## Target mean nearest-neighbour distance search across crystals of two elements

Task: among 10 crystals of two elements, locate one whose mean nearest-neighbour distance lies within 0.050 Å of 2.655 Å. Each candidate gets its own r2SCAN-L calculation in VASP.

Each candidate comes with a known mean atomic mass, as follows:

| candidate | structure | mean atomic mass (u) |
|---|---|---|
| TiS2 | Fd-3m | 37 |
| Ag3Sn | P6_3/mmc | 111 |
| InAg2 | Cmcm | 110 |
| GeN2 | Pa-3 | 34 |
| AlS | rock salt | 30 |
| Al2Cu | I4/mcm | 39 |
| NiPt | P4/mmm | 127 |
| AuPd | CsCl type | 152 |
| GeO2 | P4_12_12 | 35 |
| CaO | rock salt | 28 |

Within crystals of two elements, earlier results show that a higher mean atomic mass mostly means a larger mean nearest-neighbour distance. The search relies on this rule for these crystals only.

First candidate: GeN2. Its mean nearest-neighbour distance comes out at 1.650 Å. Below target, so a higher mean atomic mass is next: AuPd (152 u) gives 2.791 Å. We fit a straight line to the last two results and find a mean atomic mass of about 138 u. Among the rest, NiPt (127 u) is nearest. It gives 2.637 Å. That settles it. This crystal is the one sought, found after three runs.